## Screening crystals of space group Immm by volume per atom

The task is to find, among 11 crystals of space group Immm, a crystal with a volume per atom of 11.46 Å³, to within 0.40 Å³. Each candidate is calculated separately with PBE in VASP 6.6.1.

The following table gives the known mean atomic mass for each candidate.

| candidate | mean atomic mass (u) |
|---|---|
| YGa6Co6 | 66 |
| In3As2N | 85 |
| Nb5CrSn5 | 101 |
| TaBi2SbO8 | 71 |
| Zr2NbC3 | 52 |
| Ta3CrO8 | 60 |
| Sm3Mn4Si4 | 71 |
| ErAl6Fe6 | 51 |
| Cr2Al3Ag10 | 84 |
| CrReO4 | 50 |
| Y12Co5Bi | 87 |

The search is guided by earlier results for crystals of space group Immm: where the mean atomic mass is higher, the volume per atom is mostly larger too.

1. For Cr2Al3Ag10, the first candidate, the calculation gives 17.01 Å³.
2. The value is too high. Ta3CrO8, with a lower mean atomic mass of 60 u, comes next and gives 11.57 Å³.

With this result the target of 11.46 Å³ is met, and the search among the crystals is complete.